The search looks among 10 crystals of space group Cmcm for one with a band gap of 3.987 eV ± 0.300 eV. Candidates are calculated one by one with r2SCAN+D4 in VASP 6.6.1. The structures had been relaxed with r2SCAN before these calculations.

Known values of mean atomic mass for all candidates:

```
candidate,mean atomic mass (u)
BaSi,82.71
SrBeO2,32.16
LaSi,83.50
CdSO4,34.74
LuSi,101.53
InI,120.86
NaBF4,18.30
MgSO4,20.06
YbSi,100.57
Ca2AuN,72.78
```

Within crystals of space group Cmcm, earlier results link a higher mean atomic mass to a smaller band gap in most cases. Candidates are chosen with this in mind.

We start with LuSi: 0.000 eV.

That is too low, so a crystal with a lower mean atomic mass comes next: Ca2AuN, with a mean atomic mass of 72.78 u. It gives 0.000 eV.

The result falls short of the target. Moving to a lower mean atomic mass, we take CdSO4 (34.74 u), which gives 3.997 eV.

With this result the crystal in question is found, after three runs.